**Selection of crystals that contain magnesium by volume per atom**

The search seeks, among 9 crystals that contain magnesium, one with a volume per atom of 23.58 Å³ to within 0.60 Å³, calculating each candidate in turn with LDA in GPAW 26.7.0.

The table lists the known mean atomic mass of every candidate.

| candidate | structure | mean atomic mass (u) |
|---|---|---|
| Mg2TiO4 | spinel | 22.9 |
| MgB2 | P6/mmm | 15.3 |
| Mg6Sb3As | Cm | 58.6 |
| Mg4Au3Rh | Im-3m | 98.9 |
| Mg2TiGeO6 | R3 | 26.5 |
| MgGeS3 | R-3 | 38.6 |
| Mg2AsBr | R3m | 50.9 |
| MgBeSi2As4 | I-4 | 48.6 |
| MgSiO3 | R-3c | 20.1 |

For crystals that contain magnesium, earlier results indicate that the volume per atom mostly rises with the mean atomic mass: a higher mean atomic mass usually means a larger volume per atom. This informs the selection. For Mg2TiO4, the first candidate, the volume per atom comes out as 10.18 Å³. Too low, so the search turns to a higher mean atomic mass, choosing Mg6Sb3As (58.6 u), which gives 23.78 Å³. It is thus the crystal sought, found after two runs.